Searching crystals that contain tungsten for a crystal with a given formation energy

Our aim is a crystal with a formation energy of -1.782 eV/atom, within 0.030 eV/atom, among 12 crystals that contain tungsten. We calculate candidates one after the other with PBE+D3(BJ) in VASP.

Earlier calculations give the volume per atom for each candidate, as the table lists.

| candidate | volume per atom (Å³) |
|---|---|
| HfW3Te2Se6 (Pmm2) | 21.834 |
| Ta2WS6 (Cm) | 18.144 |
| W2Mo2Te3S5 (Cm) | 20.804 |
| TaNbW2S8 (P1) | 17.828 |
| WMoSe4 (Pmmn) | 19.811 |
| VWMo2SO7 (Cm) | 12.188 |
| Nb3WSeS7 (P3m1) | 18.683 |
| W3SnSeS7 (P3m1) | 18.735 |
| W2Sn2Se7S (P3m1) | 21.798 |
| TaW3S8 (Pmm2) | 17.677 |
| ReW3Se7S (P3m1) | 19.345 |
| Zr2WMoS8 (P3m1) | 19.346 |

Among crystals that contain tungsten, a larger volume per atom mostly goes with a higher formation energy, according to earlier results. The search uses this to pick candidates.

1. We start with W2Sn2Se7S, which gives -0.260 eV/atom.
2. Too high. We therefore turn to VWMo2SO7, whose volume per atom is smaller at 12.188 Å³, and obtain -1.797 eV/atom.

This crystal is the one the search looks for, so it ends here.